We look for a crystal among 13 crystals that contain scandium with a band gap of 3.659 eV. A result within 0.100 eV counts. Each candidate is calculated on its own with r2SCAN+rVV10 in VASP. Before these calculations, the structures had been relaxed with a different method, PBEsol.

We already know the mean atomic mass for all candidates. The table shows these values.

| candidate | mean atomic mass (u) |
|---|---|
| ScInN2 (C2/m) | 46.9 |
| BaSc2ZrO6 (P4/mmm) | 41.4 |
| Sc4ZnCdO8 (F-43m) | 34.7 |
| ScSb (rock salt) | 83.4 |
| ScNbSn4 (I422) | 102.1 |
| ScTi6Nb (P-6m2) | 53.1 |
| LuScO3 (P3m1) | 53.6 |
| RbMg4ScAs4 (P2/m) | 52.7 |
| Sc2V2CuPt (P4/mmm) | 75.1 |
| YSc4In3N8 (Pm) | 45.3 |
| Sc3InN4 (Pmmn) | 38.2 |
| Sc2GeTe2Se2 (R3m) | 82.2 |
| Sc2GeTe2Se2 (I-4m2) | 82.2 |

The choice was guided by earlier results for crystals that contain scandium. In that group, those with a higher mean atomic mass mostly have a smaller band gap. Our first candidate is ScTi6Nb, with a calculated band gap of 0.000 eV. The result is below the target. The next candidate should have a lower mean atomic mass. We choose Sc4ZnCdO8, at 34.7 u. It gives 3.649 eV. That matches the target of 3.659 eV within the tolerance. The search ends with this crystal.